## Volume per atom among crystals of space group I-4m2

Which of 14 crystals of space group I-4m2 has a volume per atom of 21.203 Å³, within 0.600 Å³? The volume per atom is calculated with PET-OMat-S+D3(BJ) in UPET 0.3.1, one candidate at a time. The known mean atomic mass of the candidates is as follows.

| candidate | mean atomic mass (u) |
|---|---|
| Al2GaSbP2 | 51.23 |
| Zn5TeS4 | 58.27 |
| Al2GaP2N | 33.27 |
| YSc2InN4 | 43.71 |
| LaAlS3 | 52.41 |
| YSc2GaN4 | 38.07 |
| Al6GaP7 | 32.03 |
| Zn5Te3Se2 | 86.76 |
| Al2InSbAs2 | 73.40 |
| NbAlO4 | 30.65 |
| Al5As2P3 | 37.77 |
| YSc2AlN4 | 32.73 |
| AlGa2As3 | 65.20 |
| K5SrCaP3 | 41.61 |

Earlier results for crystals of space group I-4m2 show that those with a higher mean atomic mass mostly have a larger volume per atom. This trend guides the choice of candidates.

1. For the first candidate, Al6GaP7, the volume per atom comes out as 20.248 Å³.
2. This lies below the target. With its higher mean atomic mass of 33.27 u, Al2GaP2N is calculated next and gives 16.248 Å³.
3. Contrary to the rule of thumb, Al2GaP2N lies further from the target. The mean atomic mass alone does not decide the result, and the search goes on. Being below the target, this calls for a higher mean atomic mass. YSc2InN4, at 43.71 u, gives 12.442 Å³.
4. The result for YSc2InN4 moved away from the target, against the rule of thumb, so the mean atomic mass is not all that counts. The search continues. Being below the target, this calls for a higher mean atomic mass. AlGa2As3, at 65.20 u, gives 22.889 Å³.
5. Joining the last two results by a straight line gives about 61.73 u as the mean atomic mass for the target. Zn5TeS4, with 58.27 u, is nearest among those left and gives 21.053 Å³.

This crystal satisfies the tolerance and is the one looked for, and the search concludes after five runs.